Selecting from crystals that contain tin a crystal with a required Young's modulus

The target is a Young's modulus of 69.0 GPa, within 5.0 GPa, among 8 crystals that contain tin. Calculations with WC in GPAW were done for one candidate at a time.

Values of the mean nearest-neighbour distance from earlier calculations are available for all the candidates and are listed in the table.

```json
[
  {"candidate": "GeSn", "structure": "zinc blende", "mean nearest-neighbour distance (Å)": 2.65},
  {"candidate": "Mg2Sn", "structure": "antifluorite", "mean nearest-neighbour distance (Å)": 2.92},
  {"candidate": "Ti3Sn", "structure": "Cu3Au type", "mean nearest-neighbour distance (Å)": 2.91},
  {"candidate": "SiSn", "structure": "zinc blende", "mean nearest-neighbour distance (Å)": 2.60},
  {"candidate": "HfNiSn", "structure": "half-Heusler", "mean nearest-neighbour distance (Å)": 2.62},
  {"candidate": "Si2GeSn", "structure": "P-4m2", "mean nearest-neighbour distance (Å)": 2.47},
  {"candidate": "ZrNiSn", "structure": "half-Heusler", "mean nearest-neighbour distance (Å)": 2.63},
  {"candidate": "CuSnPF", "structure": "P4/mmm", "mean nearest-neighbour distance (Å)": 2.23}
]
```

The choice of candidates was guided by earlier results for crystals that contain tin, in which a larger mean nearest-neighbour distance is mostly accompanied by a lower Young's modulus.

I began with Si2GeSn, which gives 111.7 GPa. Since the result is too high, I moved to GeSn, whose mean nearest-neighbour distance is larger at 2.65 Å, and this gives 77.3 GPa. The value is above the target, so the next candidate has a larger mean nearest-neighbour distance. This is Ti3Sn (2.91 Å), which gives 95.3 GPa. The rule of thumb does not work for Ti3Sn, whose result moved away from the target. The mean nearest-neighbour distance is evidently not the whole story, and the search goes on. Since the result is too high, I moved to Mg2Sn, whose mean nearest-neighbour distance is larger at 2.92 Å, and this gives 70.5 GPa. Since this is within the tolerance, the search ended here with the crystal that was being looked for, having needed four runs.